Among 13 crystals that contain oxygen, I looked for one with a Young's modulus of 156 GPa within 8 GPa, calculating the Young's modulus with AM05 in SIESTA for one candidate at a time.

From earlier calculations, I compiled the volume per atom of all candidates, as listed below.

| candidate | structure | volume per atom (Å³) |
|---|---|---|
| AgAu3O2 | R-3m | 17.33 |
| BaSnO3 | cubic perovskite | 14.37 |
| Na2NiO2 | I4/mmm | 19.03 |
| ZnIn2O4 | spinel | 12.96 |
| AlInO3 | R3m | 11.10 |
| BaSnO3 | R-3 | 16.48 |
| GaCuO2 | R-3m | 11.02 |
| Ba2TaAlO6 | Fm-3m | 12.66 |
| TiSnO3 | P4mm | 13.15 |
| AlIn2Cu3O6 | C2/m | 12.59 |
| CaO | rock salt | 13.74 |
| Rb3K3Ag2O2 | P-4m2 | 32.44 |
| ZnCdSn2O6 | R3 | 12.34 |

I chose candidates using a trend seen in earlier results for crystals that contain oxygen: those with a larger volume per atom mostly have a lower Young's modulus.

1. I started the search with Rb3K3Ag2O2, whose Young's modulus came out as 28 GPa.
2. The value falls short of the target. I therefore chose a candidate with a smaller volume per atom, namely Na2NiO2 (19.03 Å³), and obtained 22 GPa.
3. The calculation for Na2NiO2 departs from the rule of thumb, moving away from the target. Other factors besides the volume per atom evidently play a role. I proceeded with the search. Since the result is below the target, the next candidate was GaCuO2, with a smaller volume per atom of 11.02 Å³. This gave 160 GPa.

The crystal thus meets the criterion, and the search was complete after three runs.